Data on MgSi2 (R-3m): share of Mg replaced by Al and the resulting lattice parameter c

The question is which share of Mg replaced by Al gives MgSi2 (R-3m) a lattice parameter c of 13.75 Å, within 0.04 Å. It is answered by calculations with PBEsol, carried out in VASP. Calculations are available only at the following settings: 0, 25, 50, 75 and 100 %.

The search begins at 25 %, which gives 14.14 Å. This is too high, and one run does not show which way to move, so a second run is made at 0 %. It gives 14.29 Å. A linear estimate from the last two runs puts the target at about 90 %. The closest setting available is 100 %, and it gives 13.57 Å. On a straight line through the two latest runs, the target falls at about 75 %. At 75 %, the nearest setting, the value is 13.75 Å. The result agrees with the target of 13.75 Å within the tolerance, so the search stops here.